Finding the strain along [001] under uniaxial stress that gives Rb4Ca3CdCl12 (Im-3m) a target volume per atom

I searched for the strain along [001] under uniaxial stress at which the volume per atom of Rb4Ca3CdCl12 (Im-3m) comes to 27.79 Å³, with a tolerance of 0.02 Å³, running LDA in VASP. Runs are only possible at -0.75, 0, +0.75 and +1.5 %, so I'll stick to those.

My first run was at 0 %, which gives 27.92 Å³. The result so far is too high, and stretching a crystal usually gives it more volume. That points to -0.75 %, and the run there gave 27.78 Å³. Since this is within the tolerance, I ended the search here. An interpolation between the runs puts the exact value of 27.79 Å³ at about -0.696 %.